# Which biaxial strain in the (100) plane sets the Fermi velocity of MnCoPd2 (Pmmm) to a given value

Question: at what biaxial strain in the (100) plane does the Fermi velocity of MnCoPd2 (Pmmm) reach 3.142 ×10⁵ m/s, within 0.002 ×10⁵ m/s? I answered this with PBE calculations in GPAW. Only -1.2, 0, +1.2 and +2.4 % can be run, and nothing in between.

The initial calculation at 0 % gives 3.089 ×10⁵ m/s. Below the target, and one run cannot tell which way to move. At +1.2 %: 3.135 ×10⁵ m/s. Right direction, too short. Going further, to +2.4 %, gives 3.146 ×10⁵ m/s. Result: no match. The neighbouring settings +1.2 % and +2.4 % straddle 3.142 ×10⁵ m/s, and neither is within the tolerance. +2.4 % is nearest, at 3.146 ×10⁵ m/s, and a linear estimate between them places the target at about +2.0 %.